# Density of TiRu (CsCl type) as a function of strain along [110] under uniaxial stress

Question: at which strain along [110] under uniaxial stress does the density of TiRu (CsCl type) reach 8.459 g/cm³, within 0.008 g/cm³? Calculations with r2SCAN in VASP answer it. Only the following settings are available: -2.4, -1.2, 0, +1.2 and +2.4 %.

First run: 0 %, giving 8.549 g/cm³. Because stretching a crystal usually lowers its density and the current value is too high, the next setting to try is +2.4 %. This yields 8.464 g/cm³. That meets the tolerance, and the search stops after two runs.